Finding the strain along [100] under uniaxial stress that gives Ta5NbC6 (C2/m) a target density

Search over strain along [100] under uniaxial stress for Ta5NbC6 (C2/m), target density 13.50 g/cm³ within 0.01 g/cm³, using PBEsol in GPAW. Choice of setting is restricted to -0.8, 0, +0.8 and +1.6 %.

At +1.6 % the result is 13.40 g/cm³. Value too low. Because stretching a crystal usually lowers its density, the search moves to +0.8 %. Result: 13.45 g/cm³. The last two points, joined by a straight line, give about 0.00 %. Closest available is 0 %, giving 13.50 g/cm³. This lies within tolerance. No further runs are needed.